From 12 crystals of space group Cmmm, a crystal with a formation energy of -1.4168 eV/atom, within 0.1000 eV/atom, is to be found. Candidates are calculated singly with PBEsol in SIESTA. Earlier calculations give the following values of mean nearest-neighbour distance for the candidates.

| candidate | mean nearest-neighbour distance (Å) |
|---|---|
| AlW | 2.69 |
| Zr2HfPb3O9 | 2.20 |
| Mg3Sn | 3.16 |
| ZrTa3C4 | 2.23 |
| TiMo | 2.65 |
| HfSi3O8 | 1.82 |
| Na2YS2F | 2.49 |
| Mg2InSn | 3.17 |
| TiGeO4 | 1.92 |
| MnNF | 1.91 |
| Cr2S3O3 | 1.95 |
| BaSrAl8 | 2.81 |

Among crystals of space group Cmmm, a larger mean nearest-neighbour distance has mostly been found together with a higher formation energy in earlier calculations, and the search is guided accordingly.

A formation energy of -0.8104 eV/atom is obtained for ZrTa3C4, the first candidate.

This is too high, so a crystal with a smaller mean nearest-neighbour distance is taken next: Cr2S3O3, with 1.95 Å. It gives -0.9086 eV/atom.

Since the value is too high, HfSi3O8 is calculated next for its smaller mean nearest-neighbour distance of 1.82 Å. The result is -2.9387 eV/atom.

A straight line through the last two results puts the target at a mean nearest-neighbour distance of about 1.92 Å. TiGeO4 comes nearest among those left (1.92 Å) and gives -2.4114 eV/atom.

No crystal meeting the target of -1.4168 eV/atom was found. The results and the search rule place the required mean nearest-neighbour distance in the interval from 1.92 Å to 1.95 Å, and this interval is not reached by any candidate not yet computed. The result closest to it was that of Cr2S3O3, with -0.9086 eV/atom.